**Exercise: screening crystals that contain zinc by minimum direct gap**

Problem: among 13 crystals that contain zinc, find one with a minimum direct gap within 0.1 eV of 2.1 eV. Method: PBE, in VASP 6.6.1, calculating one candidate after another. We start from known values. The volume per atom of each candidate has been calculated before, and the table shows the results.

```
candidate,volume per atom (Å³)
CdZnS2 (R3m),23.053
ZnCd3SeS3 (R3m),25.368
Ba3ZnP2Te (P4/mmm),37.094
Zn3Cd2TeSe4 (Imm2),27.128
Zn3GeTeSe2S (Pm),24.496
Mg2Zn3O5 (I-4m2),12.296
ZnHgPb6Se8 (P2/m),29.500
ZnAg2SnO4 (C2/m),14.083
Zn3GeO4 (P3m1),13.408
Zn3CdTe2Se2 (P-4m2),27.997
Zn4B3SbO10 (Cm),11.971
MgZn5O6 (Cm),12.366
Zn2As2O7 (C2/m),12.502
```

For crystals that contain zinc, earlier results suggest that the minimum direct gap tends to be smaller when the volume per atom is larger. We let this guide the search.

The first candidate is CdZnS2, and its minimum direct gap comes out as 1.3 eV.

Since the value is too low, we look for a smaller volume per atom. Zn3GeO4, at 13.408 Å³, gives 1.0 eV.

This goes against our rule of thumb: Zn3GeO4 lies further from the target. Clearly the volume per atom does not decide everything, and the search goes on. Since the value is too low, we look for a smaller volume per atom. Zn4B3SbO10, at 11.971 Å³, gives 3.0 eV.

This is too high, so we turn to a crystal with a larger volume per atom: Zn2As2O7, with 12.502 Å³. It gives 2.1 eV.

We have found the crystal we were looking for, which ends the search.